The strain along [100] under uniaxial stress required for the density of PtIrO4 (Cmmm) to reach 11.355 g/cm³, within a tolerance of 0.010 g/cm³, is located by a series of PBE runs in VASP 6.6.1. Runs could be performed at -2, -1, 0, +1 and +2 % only.

A value of 11.207 g/cm³ results from the initial calculation at 0 %. The current value was too low. Given that stretching a crystal usually lowers its density, a run at -1 % was carried out, and 11.279 g/cm³ was found.

The target is estimated at roughly -2.1 % by a straight line through the last two points. The calculation is performed at the nearest available setting, -2 %, giving 11.353 g/cm³. With this value, the target of 11.355 g/cm³ is reached within the tolerance after three runs, and the search was stopped.